There are 11 crystals that contain lanthanum to choose from. The aim is a band gap of 1.790 eV, within 0.200 eV. Candidates are calculated one after the other with LDA in PySCF 2.15.1. The structures used here come from an earlier relaxation with PBE. For every candidate, the mean atomic mass is already known. The table lists it.

```
candidate,mean atomic mass (u)
LaLuCrGa6 (F-43m),87
LaB6 (Pm-3m),29
LaAlO3 (R-3c),43
LaAlO3 (P6_3/mmc),43
LaAuO2 (P-6m2),92
LaCo5 (P6/mmm),72
LaAlO3 (I4/mcm),43
LaYAl2O6 (R32),38
LaAgO2 (P-6m2),70
Cs3La3Si2Br4 (Cc),99
LiLaO2 (P3m1),44
```

We draw on earlier results for crystals that contain lanthanum. In these, a higher mean atomic mass usually comes with a smaller band gap. The search is guided accordingly.

1. The first candidate is LaYAl2O6. Its band gap comes out as 4.568 eV.
2. The value is too high. A higher mean atomic mass is called for, so LaCo5 comes next (72 u). The result is 0.000 eV.
3. Too low. We move to a lower mean atomic mass and select LiLaO2, with 44 u. There the value is 1.847 eV.

This is the crystal we were looking for.